The task was to find the biaxial strain in the (11-20) plane that brought the strain normal to the plane of SiC (P6_3mc) to -0.23 %, within 0.06 %. Calculations were done with PET-OMAD-S in UPET 0.3.1. Runs were possible only at -1.6, -0.8, +0.8 and +1.6 %.

The first run, at +1.6 %, gave -0.53 %. So far the value had been too low. As a crystal that is stretched in a plane usually gets thinner across it, the search continued at +0.8 %, where the result was -0.27 %. That result lay close enough to the target of -0.23 %, so no further runs were made.